Tuning the product of resistivity and mean free path of TiRu (CsCl type) by pressure

The question is which pressure brings the product of resistivity and mean free path of TiRu (CsCl type) to 13.9 ×10⁻¹⁶ Ω m², with a tolerance of 0.1 ×10⁻¹⁶ Ω m². It is answered with PBEsol calculations in the unnamed code. Results can be obtained for 0, 1.5, 3 and 4.5 GPa, and for no setting in between or beyond.

At 0 GPa, the first calculation gives 14.5 ×10⁻¹⁶ Ω m².

The first run used the setting at one end of the range. Its value was too high. Only settings on one side are left, so 3 GPa is next. It gives 14.2 ×10⁻¹⁶ Ω m².

The change was in the right direction but too small. A run further on, at 4.5 GPa, gives 13.9 ×10⁻¹⁶ Ω m².

With this result the target of 13.9 ×10⁻¹⁶ Ω m² is met within the tolerance, after three runs in total.